## Locating a chosen maximum zone-centre phonon frequency without LO shift among crystals that contain niobium

Calculations with PET-OMat-S, carried out in UPET 0.3.1 for one candidate after another, are used to find which of 13 crystals that contain niobium has a maximum zone-centre phonon frequency without LO shift of 193.51 cm⁻¹ within 20.00 cm⁻¹.

Each candidate has a volume per atom known from earlier calculations. These values appear in the following table.

| candidate | structure | volume per atom (Å³) |
|---|---|---|
| ZrTa2Nb2WN6 | P-6 | 11.770 |
| ZrTi2NbSi4 | Pm | 15.760 |
| Nb3Co | Pm-3n | 16.498 |
| Nb2CoNi | Pmmm | 14.286 |
| NbV3O8 | Cmmm | 10.943 |
| Nb4FeS8 | F-43m | 19.585 |
| TiNbInC | P-6m2 | 15.628 |
| HfTaNbC3 | I4mm | 11.686 |
| Nb6InTl | Pm-3 | 19.160 |
| Nb4Co4SiGe3 | P-43m | 15.438 |
| TiTaNb2N4 | P4/mmm | 10.682 |
| NbAlSn2O6 | P4/mmm | 12.437 |
| NbCrO4 | Cmmm | 11.392 |

For crystals that contain niobium, earlier results link a larger volume per atom to a lower maximum zone-centre phonon frequency without LO shift in most cases. The choice of the next candidate follows this rule.

A first calculation, for Nb4Co4SiGe3, yields a maximum zone-centre phonon frequency without LO shift of 334.11 cm⁻¹.

Since the value exceeds the target, the search moves to Nb3Co, whose volume per atom of 16.498 Å³ is larger. Its result is 303.97 cm⁻¹.

Above the target as it is, this result calls for a crystal with a larger volume per atom. The choice falls on Nb6InTl, with 19.160 Å³, which gives 183.55 cm⁻¹.

This crystal is the one sought, and the search ends after three runs.